Which pressure gives RuS2 (Pa-3) a minimum optical phonon frequency of 188 cm⁻¹, within 1 cm⁻¹? Each run is a PET-OMAD-S+D3(BJ) calculation in UPET. Runs are limited to 0, 3, 6 and 9 GPa.

Starting at 0 GPa, the result is 180 cm⁻¹. With the first run at one end of the range and its value too low, there is only one direction left to search. 6 GPa comes next and yields 185 cm⁻¹. A straight line through the last two runs reaches the target at about 9.6 GPa. Nearest available setting: 9 GPa, giving 188 cm⁻¹. That is near enough to 188 cm⁻¹, so the search ends after three runs.

Runs, in the order made:

| pressure (GPa) | min. optical phonon at Γ (cm⁻¹) |
|---|---|
| 0 | 180 |
| 6 | 185 |
| 9 | 188 |